Target: a density of states near the Fermi level of 0.896 states/eV per atom, within 0.030 states/eV per atom. Candidates: 9 crystals of space group Fm-3m that contain tungsten. Method: r2SCAN in VASP, one candidate per run. Earlier calculations provide the following values of mean nearest-neighbour distance.

```
candidate  mean nearest-neighbour distance (Å)
NbW3                                     2.763
Pd7W                                     2.764
FeW3                                     2.692
Sr2WMoO6                                 2.141
Sr2PdWO6                                 2.129
CoWPb2O6                                 2.119
Ba2WMoO6                                 2.168
Co7W                                     2.508
V3W                                      2.625
```

This trend holds for crystals of space group Fm-3m that contain tungsten in earlier results: a larger mean nearest-neighbour distance mostly means a higher density of states near the Fermi level. It guides the next choice.

We start with CoWPb2O6. It gives 0.472 states/eV per atom. Below the target, the search moves to a larger mean nearest-neighbour distance and takes Co7W (2.508 Å). This gives 0.894 states/eV per atom. This crystal is the one sought, and the search stops.